# Biaxial strain in the (0001) plane and the longitudinal speed of sound of SiGe (P-6m2)

This section records a search for the biaxial strain in the (0001) plane at which the longitudinal speed of sound of SiGe (P-6m2) equals 5.866 km/s to within 0.020 km/s. All runs used PBEsol in Quantum ESPRESSO. Only the settings 0, +1.2, +2.4 and +3.6 % are open to calculation here.

A first calculation at +1.2 % gives 6.179 km/s. Since the result is too high and one run cannot show the direction, I ran a second calculation at 0 %. The result is 6.303 km/s.

A straight line through the last two runs reaches the target at about +4.2 %. The nearest setting available is +3.6 %, which gives 5.862 km/s. The result meets the target of 5.866 km/s within the tolerance, so the search ends after three runs.